We look for an effective electron mass of 0.54 mₑ, within 0.01 mₑ, among 8 crystals of space group I4/mmm. Each candidate is calculated separately. The method is LDA, the program CP2K. Below is the minimum direct gap of each candidate, as found in earlier calculations.

| candidate | minimum direct gap (eV) |
|---|---|
| Mg3Zn2S5 | 1.24 |
| Mg2ZnO3 | 3.44 |
| SnF4 | 3.27 |
| NaBrF | 0.78 |
| Al2GaN3 | 3.44 |
| Bi2SeO2 | 1.37 |
| Ca5S4O | 1.97 |
| Mg4ZnO5 | 3.72 |

The minimum direct gap helps us here. In earlier results for crystals of space group I4/mmm, crystals with a larger minimum direct gap mostly had a smaller effective electron mass.

We begin with Mg2ZnO3 and obtain 0.29 mₑ. This is too low. So we pick a crystal with a smaller minimum direct gap: Bi2SeO2, with 1.37 eV. It gives 0.15 mₑ. This goes against our guide. The result for Bi2SeO2 is further from the target. Clearly the minimum direct gap does not decide everything. The search goes on. Since the result is too low, we go to a smaller minimum direct gap: NaBrF, at 0.78 eV, gives 0.60 mₑ. This is too high. So we pick a crystal with a larger minimum direct gap: Mg3Zn2S5, with 1.24 eV. It gives 0.54 mₑ. With this crystal the search is complete.